### Determination of the biaxial strain in the (0001) plane that gives ScAl6InN8 (R-3m) a specified density

At which biaxial strain in the (0001) plane does the density of ScAl6InN8 (R-3m) come to 4.848 g/cm³, within 0.010 g/cm³? Calculations with PET-OMAD-S+D3(BJ), performed in UPET, are used to answer this. Only the following settings can be evaluated: -1, 0, +1 and +2 %.

A first calculation at 0 % yields 5.012 g/cm³.

At this stage the result is too high. It is known that stretching a crystal usually lowers its density. The search therefore moves to +2 %, where the value is 4.848 g/cm³. The result agrees with the target of 4.848 g/cm³ within the tolerance, so no further runs are needed.